Aim of this series: the shear strain between [001] and [110] giving ZnS (zinc blende) a band gap of 2.159 eV within 0.010 eV, found from runs with RPBE+D3 in VASP 6.6.1. Runs were possible only at 0, +2.25, +4.5 and +6.75 %.

The first run, at +2.25 %, gave 2.245 eV. Too high. With only one point the direction was not known, so a second run followed at +4.5 %, giving 2.163 eV. The result lay within the tolerance, so the search stopped there.